## Which of the crystals with the wurtzite structure has the wanted band gap

The aim is to find, among 8 crystals with the wurtzite structure, one with a band gap of 1.83 eV, within 0.20 eV. Candidates are calculated one by one with rSCAN in GPAW. Structures had been relaxed with PBE before these calculations. The table lists the known mean atomic mass for each candidate.

| candidate | mean atomic mass (u) |
|---|---|
| AlN | 20.49 |
| GaN | 41.87 |
| WN | 98.92 |
| InN | 64.41 |
| ZnTe | 96.49 |
| BN | 12.41 |
| ZnSe | 72.18 |
| ZnS | 48.72 |

Earlier results for crystals with the wurtzite structure show that those with a higher mean atomic mass mostly have a smaller band gap. This guides the choice of candidate.

For WN, the first candidate, the band gap comes out as 0.00 eV. Too low. Next comes ZnSe, with a lower mean atomic mass of 72.18 u. Result: 1.73 eV. That matches 1.83 eV within the tolerance. The search stops after two runs.